**Biaxial strain in the (001) plane as a control on the volume per atom of W3Mo2 (Fmmm)**

Using EAM in LAMMPS 22 Jul 2025, we searched for the biaxial strain in the (001) plane giving a volume per atom of 15.99 Å³ for W3Mo2 (Fmmm), to within 0.04 Å³. The search was limited to the settings for which runs were possible, namely -2, -1, 0, +1 and +2 %.

At 0 %, the first result was 15.79 Å³. So far the value had been too low. As stretching a crystal usually gives it more volume, the search continued at +2 %, where the result was 16.16 Å³.

From a straight line through the last two points, the target lay at about +1.1 %. The run at +1 %, the nearest setting, gave 15.98 Å³. This met the target of 15.99 Å³ within the tolerance after three runs in total.